I wanted to find the share of Te replaced by S at which the volume per atom of ZnHg2Te3 (Imm2) reaches 29.334 Å³, within 0.500 Å³, using r2SCAN calculations in the unnamed code. Only the settings 0, 33.3, 66.7 and 100 % are open to me for calculations.

At 66.7 %, the first result was 26.597 Å³. With the value too low and only one run done, I chose 100 % as a probe. It gave 23.634 Å³. From a straight line through the last two runs I expected the target near 36 %. The run at 33.3 %, the nearest setting, gave 29.677 Å³. The result lies within the tolerance of the target, so no further runs are needed.